Finding the biaxial strain in the (0001) plane that gives Ga2In3Sb4As (R3m) a chosen volume per atom

The question here is at which biaxial strain in the (0001) plane the volume per atom of Ga2In3Sb4As (R3m) reaches 31.220 Å³, within 0.030 Å³. We answer it with WC calculations in SIESTA. The settings we can run are -0.5, 0, +0.5 and +1 %, and those are the only ones available to us.

The first run is at 0 %, and it gives 31.419 Å³.

Here the physics tells us where to go: stretching a crystal usually gives it more volume. Our value is too high, so we step to -0.5 % and get 31.200 Å³.

This is close enough to 31.220 Å³, and we can stop after two runs.